### Searching gallium vacancies for a wanted defect formation energy

Using PBE in VASP, the defect formation energy was calculated for one candidate at a time, to find which of 14 gallium vacancies reaches 2.37 eV, within 0.30 eV.

For reference, here is the outward shift of the neighbours of every candidate, taken from previous calculations.

| candidate | crystal structure | defect | mean outward shift of neighbours (Å) |
|---|---|---|---|
| AlGaIn2N4 | I-42m | Ga vacancy, cell of 31 atoms | 0.43 |
| ZnGa2Te4 | I-4 | Ga vacancy (site 2 of 2), cell of 34 atoms | -0.49 |
| GaIn2As2P | Cm | Ga vacancy (next to 4 As), cell of 23 atoms | -0.16 |
| Ga4SbAs3 | R3m | Ga vacancy (site 3 of 4), cell of 31 atoms | -0.20 |
| Ga6Sb2As3P | Pmm2 | Ga vacancy (site 5 of 6), cell of 23 atoms | -0.37 |
| Al2GaBN4 | Aem2 | Ga vacancy, cell of 31 atoms | 0.14 |
| GaP | R-3m | Ga vacancy, cell of 27 atoms | 0.00 |
| AlGa3InN5 | Cm | Ga vacancy (site 3 of 3), cell of 29 atoms | 0.23 |
| CaGa2Sb2 | R-3m | Ga vacancy, cell of 34 atoms | -0.51 |
| MgGa4CdO8 | F-43m | Ga vacancy, cell of 27 atoms | 0.23 |
| LaGa2BiO6 | R3 | Ga vacancy (site 2 of 2), cell of 29 atoms | 0.20 |
| Ga3Sb2As | P3m1 | Ga vacancy (next to 4 Sb), cell of 23 atoms | -0.33 |
| AlGaInP3 | P3m1 | Ga vacancy (site 1 of 2), cell of 35 atoms | -0.04 |
| GaIn3O6 | R3 | Ga vacancy, cell of 39 atoms | 0.22 |

Within gallium vacancies, the outward shift of the neighbours and the defect formation energy have mostly risen together in earlier results: a larger outward shift of the neighbours, a higher defect formation energy. That helps decide where to look. First in line is the Ga vacancy in Al2GaBN4. Its defect formation energy is 5.95 eV. Too high, so we looked for a smaller outward shift of the neighbours. The choice is the Ga vacancy in Ga3Sb2As, whose outward shift of the neighbours is -0.33 Å, and the result is 1.98 eV. Drawing a straight line through the two most recent results gives an outward shift of the neighbours of roughly -0.28 Å. Among those left, the Ga vacancy in Ga4SbAs3 (-0.20 Å) is nearest, and its result is 2.65 eV. This crystal is the one we were looking for, so the search stops here.